The volume per atom of Ga2InP3 (P3m1) is to be brought to 21.61 Å³, within 0.05 Å³, by choosing the biaxial strain in the (11-20) plane. Each run is a PBE calculation in the unnamed plane-wave code. Restrict the search to -3.6, -2.4, -1.2 and 0 %, since these are the only settings at which runs can be carried out.

The first run, at 0 %, gives 22.69 Å³.

The current result is too high. Given that stretching a crystal usually gives it more volume, -1.2 % is the sensible next choice, and it yields 22.31 Å³.

Linearly, the target would lie at about -3.4 %. The closest setting available is -3.6 %. It gives 21.60 Å³.

The result agrees with the target of 21.61 Å³ within the tolerance, so no further runs are needed.